**Identifying a crystal with a prescribed minimum optical phonon frequency among crystals that contain selenium**

This section searches 10 crystals that contain selenium for one whose minimum optical phonon frequency equals 20.00 cm⁻¹, allowing a deviation of 2.00 cm⁻¹. Each candidate is calculated separately in VASP with PBEsol. The following table lists the known mean atomic mass of each candidate.

```
candidate	structure	mean atomic mass (u)
Hg3Se2S	I-4m2	132.0
AlCuSe2	R-3m	62.1
CaLuScTe2Se2	P2/m	96.2
ZnCu2SiSe2S2	C2	55.3
TlCu2Se2	I4/mmm	97.9
KInSe2	P-4m2	78.0
LiBiTeSe	Pmn2_1	105.6
Mg3Te2Se	P-3m1	67.8
BeSeO4	I-4	25.3
Rb2SeCl6	Fm-3m	51.4
```

Among crystals that contain selenium, a higher mean atomic mass has generally been found to accompany a lower minimum optical phonon frequency in earlier results. The selection of candidates is guided accordingly.

As the first candidate, Mg3Te2Se is calculated, yielding a minimum optical phonon frequency of 65.16 cm⁻¹.

The result is above the target, which points to a crystal with a higher mean atomic mass. For TlCu2Se2, with a mean atomic mass of 97.9 u, the value obtained is 40.42 cm⁻¹.

Linear estimation from the two latest results indicates a mean atomic mass of about 122.7 u. Of those remaining, Hg3Se2S (132.0 u) is the nearest, and it gives 19.77 cm⁻¹.

This crystal is therefore the one that was sought, and the search ends after three runs.